Using SevenNet 0.13.0 with SevenNet-l3i5, 11 crystals of space group R-3m are screened one at a time for a longitudinal speed of sound of 8.0 km/s, within 0.2 km/s. Known values of the mean nearest-neighbour distance, from earlier calculations, are as follows.

```
candidate	mean nearest-neighbour distance (Å)
Mg3ZnO4	2.128
Pd3Bi2O2	2.333
TiNiSi4	2.403
Ge2SeS	2.764
Cs3K2AgSb2	3.396
AlInTe2	2.986
Mg4ZnO5	2.127
In2SbP	2.855
BaPt4O8	2.135
Rh3Si2Se2	2.437
Zr2TeS3	2.640
```

For crystals of space group R-3m, earlier results link a larger mean nearest-neighbour distance to a lower longitudinal speed of sound in most cases. The choice of candidates follows that trend. A first calculation for Rh3Si2Se2 returns 4.9 km/s. Since the result falls short, Mg4ZnO5 is chosen for its smaller mean nearest-neighbour distance of 2.127 Å. Result: 7.9 km/s. The crystal meets the requirement, so no further candidates are checked. Total: two runs.